**Searching crystals of space group R-3m for a crystal with the transverse speed of sound I need**

The search covers 8 crystals of space group R-3m, looking for a transverse speed of sound of 1.923 km/s within 0.100 km/s, and each candidate is calculated individually with PBE in GPAW. Here are the values of volume per atom for the candidates, all from earlier calculations:

| candidate | volume per atom (Å³) |
|---|---|
| AlGa | 17.61 |
| AlCuO2 | 10.35 |
| TiMo2B6 | 8.72 |
| CaPbF4 | 15.95 |
| CdPbSe2 | 26.54 |
| SrPbF4 | 17.36 |
| AgAu | 17.97 |
| LuY2B6 | 11.78 |

Among crystals of space group R-3m, earlier results indicate that a larger volume per atom usually goes with a lower transverse speed of sound. That trend is used to guide the search.

Starting with AlGa, the calculation gives 1.624 km/s. As the result lies below the target, the search continues with CaPbF4, where the volume per atom is smaller at 15.95 Å³, and obtains 2.133 km/s. Following a linear estimate based on the last two results, a volume per atom near 16.63 Å³ should hit the target. Among the candidates left, SrPbF4 (17.36 Å³) is nearest and gives 2.097 km/s. Unfortunately this one ends without a hit. Every result so far, read together with the rule that steered the search, points to a volume per atom between 17.36 Å³ and 17.61 Å³, and none of the candidates we haven't tried yet lies in that range. For the record, SrPbF4 came closest to 1.923 km/s with 2.097 km/s.